### Search over biaxial strain in the (001) plane for a target volume per atom in NiAg2Sn (P4/nmm)

For NiAg2Sn (P4/nmm), runs with PBEsol in GPAW search for the biaxial strain in the (001) plane that brings the volume per atom to 16.038 Å³, within 0.009 Å³. At settings other than -4.5, -3, -1.5 and 0 %, no runs can be done.

Starting at 0 % yields 16.123 Å³. So far the result is too high. Because stretching a crystal usually gives it more volume, the search turns to -1.5 %. The run there gives 16.041 Å³. This falls within the tolerance, so the search for 16.038 Å³ ends with two runs.